**Finding the biaxial strain in the (110) plane that gives AlPt3 (Cu3Au type) the volume per atom we want**

I searched for the biaxial strain in the (110) plane at which the volume per atom of AlPt3 (Cu3Au type) is 14.631 Å³, give or take 0.020 Å³, using r2SCAN in GPAW 26.7.0. Only -1.6, -0.8, 0, +0.8 and +1.6 % are available as settings for these runs.

First I tried 0 % and got 14.807 Å³. With the current value too high, and given that stretching a crystal usually gives it more volume, the sensible next step was -1.6 %. It produced 14.574 Å³. The results at -1.6 % and 0 % bracket the target, so -0.8 % came next. That gave 14.682 Å³. Neither of the adjacent settings -1.6 % and -0.8 % gets within the tolerance, although 14.631 Å³ lies between what they give. The best of them is -0.8 %, with 14.682 Å³. By linear interpolation the target would be reached at about -1.18 %, which is not one of the available settings.

Below is a table of all the runs described above, in the order I made them.

```
strain (%)  volume per atom (Å³)
0                         14.807
-1.6                      14.574
-0.8                      14.682
```